For AuI (P4_2/ncm), the biaxial strain in the (001) plane is adjusted until the volume per atom comes to 32.6 Å³, within 0.1 Å³. The volume per atom is calculated with PET-OMat-S+D3(BJ) in UPET. Runs are available only at 0, +1.5, +3 and +4.5 %.

The first setting is 0 %. It gives 31.3 Å³. The last result was too low. The next setting was chosen on the side indicated by a known effect. That effect is that stretching a crystal usually gives it more volume. With +1.5 %, the value is 31.8 Å³.

From a straight line through the last two runs, the target lies at about +3.9 %. At +4.5 %, the nearest setting, the result is 32.6 Å³. This is within the tolerance of the target, so the search stops.